**Progress on adjusting pressure to bring the mean nearest-neighbour distance of Mo (bcc) to a target value**

We want to find the pressure at which the mean nearest-neighbour distance of Mo (bcc) comes to 2.695 Å, to within 0.001 Å, using PBEsol calculations in the unnamed plane-wave code. The setup allows runs at 0, 2.5, 5, 7.5 and 10 GPa only, and nothing in between.

Our first calculation was done at 0 GPa. It gives 2.710 Å.
Our current value was too high. Physics helps here: pressure usually brings the atoms closer together. That fixes the side of the next setting, 2.5 GPa, and the run there gave 2.702 Å.
From a linear estimate through the last two points, the target lies near 4.7 GPa. We ran the closest available setting, 5 GPa, and obtained 2.695 Å.
This result is inside the tolerance, so the search is complete.